### Finding the pressure that gave Cu2AgSn (R-3m) a set mean nearest-neighbour distance

Aim of this series: the pressure giving Cu2AgSn (R-3m) a mean nearest-neighbour distance of 2.631 Å within 0.001 Å, found from runs with PBEsol in VASP 6.6.1. Only the settings 0, 1.5, 3 and 4.5 GPa were available for runs.

A first calculation at 4.5 GPa gave 2.622 Å. The value so far was too low. Since pressure usually brings the atoms closer together, the next run used 3 GPa, on the side this pointed to, and gave 2.631 Å. The result lay within the tolerance, so the search stopped there.